Calculations with EAM in LAMMPS 22 Jul 2025 are used to find the thickness of a film with (100) faces that gives NiCu2 (C2/m) a mean nearest-neighbour distance of 2.4497 Å, with a tolerance of 0.0030 Å. Runs are available at 3.8, 7.6, 11.4 and 15.2 Å and at no intermediate or further settings.

The first calculation is done at 15.2 Å and gives 2.5081 Å.

With the first run at the edge of the range giving too high a value, the search could only move in one direction. 7.6 Å was therefore used next and gave 2.5032 Å.

The last step went in the right direction but not far enough, so the next run is at 3.8 Å. It gives 2.4503 Å.

Since this is close enough to 2.4497 Å, the search is complete.

The runs described above are listed in the following table in order of execution.

| thickness (Å) | mean nearest-neighbour distance (Å) |
|---|---|
| 15.2 | 2.5081 |
| 7.6 | 2.5032 |
| 3.8 | 2.4503 |